For MoN (WC type), I'm looking for the strain along [1-100] under uniaxial stress that gives a volume per atom of 9.996 Å³ ± 0.009 Å³, using PET-MAD-S 1.6 in UPET 0.3.1. The runs are limited to the following settings: -2, -1, 0, +1 and +2 %.

At 0 % the result is 10.095 Å³. The value so far is too high. Since stretching a crystal usually gives it more volume, the next run goes to -2 %, which gives 10.001 Å³. That is within the tolerance, so the search stops here.